A mean nearest-neighbour distance of 2.643 Å, within 0.002 Å, was sought for Zn3Cd2Te4Se (R3m) by varying the pressure. All runs were performed with r2SCAN in VASP. Only the values 0, 0.5, 1, 1.5 and 2 GPa can be sampled in the calculations.

At 1 GPa, the first calculation yielded 2.634 Å.

Because pressure usually brings the atoms closer together, a value that is too low indicates on which side the next setting should lie. Accordingly, 0.5 GPa was tried, with a result of 2.642 Å. As this falls within the tolerance, no further settings were examined.